The task is to find the share of Ga replaced by Al at which GaInO3 (P6_3/mmc) has a lattice parameter c of 12.162 Å, allowing a deviation of 0.003 Å. To do so, we perform calculations with B3LYP in the unnamed code. The calculations can be carried out only at the following settings: 0, 7.14, 12.5 and 25 %.

To begin with, we try 0 %, and the result is 12.178 Å.
Since the first run sat at the edge of the available settings and its value was too high, the remaining settings all lie on one side. Of these, 12.5 % is tried next and gives 12.149 Å.
If we draw a straight line through the last two runs, it meets the target at roughly 6.9 %. We therefore take the nearest available setting, 7.14 %, and obtain 12.161 Å.
The value agrees with the target of 12.162 Å within the tolerance, which concludes the search after three runs.

Each run mentioned in this section appears in the table below, in chronological order.

```
share replaced (%)   c (Å)
0                   12.178
12.5                12.149
7.14                12.161
```